# Ionisation energy of B2PN (P3m1) as a function of thickness of a film with (11-20) faces

B2PN (P3m1): vary thickness of a film with (11-20) faces until the ionisation energy is 4.94 eV (tolerance 0.04 eV). Calculated with HSE06 using the unnamed code. Relaxation was done separately, with PBEsol. Runs are available only at 5.8, 7.2, 8.6 and 10.1 Å.

Initial setting 5.8 Å, result 5.78 eV. Result of the first run is above the target. That run already sat at the limit of the range, so the search can only move one way. 8.6 Å gives 5.10 eV. Continue further, to 10.1 Å: 4.93 eV. That meets the tolerance. No further runs needed.